Out of 13 crystals that contain gallium, which one has an elastic constant C12 of 36.4 GPa, within 5.0 GPa? We calculate elastic constant C12 one candidate at a time with PBEsol in the unnamed code.

From earlier calculations we already know the volume per atom for every candidate. The table lists them.

```
candidate     structure  volume per atom (Å³)
Al2GaB3As6         P3m1                  17.9
SrGa2Pt3         P6/mmm                  18.1
GaIn2As3           P3m1                  26.4
Ga6Sb3As2P         P3m1                  25.1
GaP         zinc blende                  20.1
AlGaBP3            P3m1                  17.3
Ga3Sb2As          I-4m2                  26.5
MnGaInTe4           I-4                  31.5
GaAgPtRu          F-43m                  14.7
GaAg2BS4            I-4                  18.3
Al6GaBAs8          P3m1                  21.7
GaNi5As          P4/mmm                  11.8
Sc4GaPt3           R-3m                  17.6
```

In crystals that contain gallium, the trend from earlier results is that the elastic constant C12 is mostly lower where the volume per atom is larger. We'll let that guide the choice.

We begin with GaAg2BS4 and get an elastic constant C12 of 75.5 GPa. Too high. Next is Al6GaBAs8, whose volume per atom is larger at 21.7 Å³, and it gives 51.9 GPa. Fitting a straight line through the last two results, we'd want a volume per atom of roughly 23.9 Å³. Ga6Sb3As2P comes closest among the rest at 25.1 Å³. It gives 35.5 GPa. This one meets the target of 36.4 GPa within the tolerance, which makes it the crystal we were after.